# Locating a wanted band gap among crystals that contain carbon

This entry searches 9 crystals that contain carbon for a band gap of 1.884 eV within 0.040 eV, calculating one candidate at a time by LDA in CP2K 2026.2. The structures used here had been relaxed beforehand with HSE06, not with the method of the calculations themselves.

Each candidate's mean atomic mass is given below. These values are known before the search starts.

```json
[
  {"candidate": "SiC", "structure": "R3m", "mean atomic mass (u)": 20},
  {"candidate": "CdHgC2N4", "structure": "P-3m1", "mean atomic mass (u)": 49},
  {"candidate": "MgZn3C4N8", "structure": "R-3m", "mean atomic mass (u)": 24},
  {"candidate": "HgCN2", "structure": "R-3m", "mean atomic mass (u)": 60},
  {"candidate": "ZnCN2", "structure": "R-3m", "mean atomic mass (u)": 26},
  {"candidate": "SiGe4Sn3C8", "structure": "Fmm2", "mean atomic mass (u)": 48},
  {"candidate": "CuCSN", "structure": "R3m", "mean atomic mass (u)": 30},
  {"candidate": "Cu4SeC4S3N4", "structure": "R3m", "mean atomic mass (u)": 33},
  {"candidate": "MgCN2", "structure": "R-3m", "mean atomic mass (u)": 16}
]
```

For crystals that contain carbon, earlier results show that a smaller band gap mostly comes with a higher mean atomic mass. This guides my choice among the candidates.

1. A first calculation, for CdHgC2N4, gives a band gap of 0.924 eV.
2. To bring the value up I take Cu4SeC4S3N4, whose mean atomic mass of 33 u is lower. It yields 1.908 eV.

This crystal fits 1.884 eV, and it ends the search after two runs.